In this section, 13 crystals of space group I4/mmm were searched for one with a mean nearest-neighbour distance of 2.750 Å to within 0.040 Å. The runs were made one after another with PBE in VASP.

Before the search, the mean atomic mass of every candidate was available. These values are listed in the table that follows.

| candidate | mean atomic mass (u) |
|---|---|
| Pb3SeS2 | 127.45 |
| SrSnBi2 | 156.07 |
| In2Cu | 97.73 |
| Cs2HgO2 | 99.68 |
| Na4LiF5 | 19.39 |
| AlInNiCu | 66.01 |
| ZrHf2C3 | 80.71 |
| SrCo2As2 | 71.07 |
| LiAuO | 73.30 |
| Sr2FeO4 | 42.15 |
| NdFe2Sb2 | 99.89 |
| PrAl2Ga2 | 66.86 |
| Ta2S5 | 74.60 |

Earlier results for crystals of space group I4/mmm had shown that those with a higher mean atomic mass mostly had a larger mean nearest-neighbour distance, and this guided the choice.

The search began with Cs2HgO2, which gave 2.366 Å.

The value lay below the target. The next candidate therefore had a higher mean atomic mass: Pb3SeS2, with 127.45 u, which gave 2.995 Å.

The value lay above the target. The next candidate therefore had a lower mean atomic mass: NdFe2Sb2, with 99.89 u, which gave 2.766 Å.

This result met the target of 2.750 Å within the tolerance, so the crystal sought had been identified after three runs.